**Screening films that contain silicon for a target work function**

The task is to find, among 8 films that contain silicon, a crystal whose work function is 2.322 eV within 0.060 eV. Each candidate is calculated in turn with PBEsol, using VASP.

For each candidate the mean nearest-neighbour distance has been calculated before, and the values are listed in the table.

| candidate | crystal structure | film | mean nearest-neighbour distance (Å) |
|---|---|---|---|
| TiMoSi3Ge(100) | C2 | 6.2 Å | 2.526 |
| YbSi(001) | Cmcm | 11.5 Å | 2.706 |
| AlCoNiSi(110) | – | 8 Å, Si at the surface | 2.391 |
| CsLaSi4(110) | C222_1 | 6.7 Å | 2.692 |
| ZrCuSiP(100) | P4/nmm | 3.6 Å | 2.364 |
| Mo3Si3S2O10(100) | – | 10 Å, S at the surface | 1.863 |
| Ru2Si(001) | Pnma | 3.7 Å | 2.388 |
| Pt4Si2GePb(100) | – | 10 Å, Pb at the surface | 2.465 |

In earlier results for films that contain silicon, those with a larger mean nearest-neighbour distance have mostly had a smaller work function, so we choose candidates with this in mind.

For the first candidate, Ru2Si(001), we obtain a work function of 4.565 eV.

Since the value is too high, we choose CsLaSi4(110), with a larger mean nearest-neighbour distance of 2.692 Å, and obtain 2.317 eV.

So this is the crystal we were seeking, and no further candidates need be examined.